Locating a wanted elastic constant C11 among crystals of space group R3m

This entry searches 8 crystals of space group R3m for an elastic constant C11 of 173.78 GPa within 4.00 GPa, calculating one candidate at a time by Stillinger-Weber in LAMMPS 22 Jul 2025.

Earlier calculations give the following values of mean nearest-neighbour distance for the candidates.

| candidate | mean nearest-neighbour distance (Å) |
|---|---|
| Hg7Se2S5 | 2.551 |
| Cd5Se4S | 2.588 |
| Zn4CdTeS4 | 2.398 |
| Hg2TeSe | 2.677 |
| Cd2TeS | 2.613 |
| Zn2TeS | 2.440 |
| CdHg4Te4Se | 2.746 |
| Cd5Te2Se2S | 2.639 |

Earlier results for crystals of space group R3m show that those with a larger mean nearest-neighbour distance mostly have a lower elastic constant C11, and I use this to guide the choice.

A first calculation, for Hg7Se2S5, gives an elastic constant C11 of 96.25 GPa. Too low. I therefore pick Zn4CdTeS4, whose mean nearest-neighbour distance is smaller at 2.398 Å, and obtain 170.26 GPa. So this is the crystal the search was meant to find.